Using SCAN in GPAW, candidates among 8 crystals of space group P-6m2 are calculated one by one until one has a degree of spin polarisation near the Fermi level within 2.00 % of 66.78 %. All structures come from an earlier relaxation with rev-vdW-DF2, a different method.

The table gives the known mean atomic mass of the candidates:

\begin{tabular}{lr}
\hline
candidate & mean atomic mass (u) \\
\hline
ReWS4 & 83.0 \\
ReMoTe4 & 132.1 \\
ReWSe4 & 114.3 \\
NbFeTe2S2 & 78.0 \\
TaFeS4 & 60.8 \\
FeBPN & 27.9 \\
FeSbTe2S2 & 82.8 \\
TaFeTe2S2 & 92.7 \\
\hline
\end{tabular}

Guide for the choice: in earlier results for crystals of space group P-6m2, the degree of spin polarisation near the Fermi level is mostly higher where the mean atomic mass is higher.

The first candidate is FeSbTe2S2, with a degree of spin polarisation near the Fermi level of 8.98 %.

Below the target: a higher mean atomic mass is needed, and ReMoTe4, at 132.1 u, gives 66.38 %.

Match found. The search is complete after two runs.